Which of the crystals with the cubic Laves structure has the Debye temperature we are after?

We are looking for a crystal with a Debye temperature of 267.9 K, within 7.0 K, among 8 crystals with the cubic Laves structure. The Debye temperature of each candidate is calculated with LDA in SIESTA, one by one.

The table below collects the mean nearest-neighbour distance of each candidate, taken from earlier calculations.

```
candidate	mean nearest-neighbour distance (Å)
HfIr2	2.718
Au2Pb	2.949
TiZn2	2.595
Li2Y	3.014
NaAu2	2.901
CaLi2	3.162
NaCu2	2.615
NaAg2	2.897
```

The choice is guided by a pattern seen earlier in crystals with the cubic Laves structure. Those whose mean nearest-neighbour distance is larger mostly have a lower Debye temperature.

We start with Au2Pb, which comes out at 172.2 K. That falls short of the target, which points to a smaller mean nearest-neighbour distance. The choice is HfIr2, with a mean nearest-neighbour distance of 2.718 Å, and it comes out at 369.5 K. The last two results, joined by a straight line, reach the target at a mean nearest-neighbour distance of about 2.837 Å. Among the remaining crystals, NaAg2 is nearest with 2.897 Å, giving 267.9 K. This is the crystal we were looking for.